At which pressure does the lattice parameter c of TaWTe3S (P3m1) reach 13.465 Å, within 0.020 Å? We answer this with vdW-DF-C09 calculations in SIESTA. The choice is restricted to the settings 0, 2, 4 and 6 GPa, since runs are possible at these values only.

At 2 GPa, the starting point, the result is 13.252 Å. It is well established that pressure usually shortens the lattice parameters. With the current value too low, the sensible next choice is 0 GPa, and it yields 13.467 Å. This is close enough to the target of 13.465 Å, within the tolerance, and the search ends after two runs.